The goal is a density of 4.39 g/cm³ for Li2ZrN2 (P-3m1), within 0.01 g/cm³, by adjusting the strain along [11-20] under uniaxial stress. The runs below were done with PBEsol in VASP 6.6.1. Of all the settings one might want, only -1.5, 0, +1.5 and +3 % can actually be computed.

I started at 0 %, which gives 4.43 g/cm³.

The value so far is too high. Since stretching a crystal usually lowers its density, the next setting to try is +1.5 %, which gives 4.39 g/cm³.

That falls within the tolerance around the target, which ends the search.